Band gap among crystals of space group I-42d

Which of 13 crystals of space group I-42d has a band gap of 1.4 eV, within 0.1 eV? Candidates are calculated one after another with PBEsol in FLEUR MaX-R8.1. Relaxed structures served as input, obtained beforehand with r2SCAN. The mean atomic mass of each candidate is already known:

| candidate | mean atomic mass (u) |
|---|---|
| ScCuSe2 | 66.6 |
| Sn3Bi | 141.3 |
| InAgS2 | 71.7 |
| CdGeAs2 | 83.7 |
| LiInS2 | 46.5 |
| MgZnS2 | 38.5 |
| AgGaS2 | 60.4 |
| GeS2 | 45.6 |
| CuBSe2 | 58.1 |
| CdSiAs2 | 72.6 |
| LiGaTe2 | 83.0 |
| CuPN2 | 30.6 |
| ZnSnSb2 | 106.9 |

Earlier results for crystals of space group I-42d show that those with a higher mean atomic mass mostly have a smaller band gap. This guides the choice among the candidates. The search opens with AgGaS2, whose band gap comes out as 1.0 eV. Since the result falls short of the target, GeS2 follows, its mean atomic mass being lower at 45.6 u. The result is 2.5 eV. On a straight line through the previous two results, the target falls at a mean atomic mass of about 56.5 u. Next is CuBSe2 (58.1 u), giving 1.4 eV. Here the crystal that was looked for is found, and no further candidates are needed.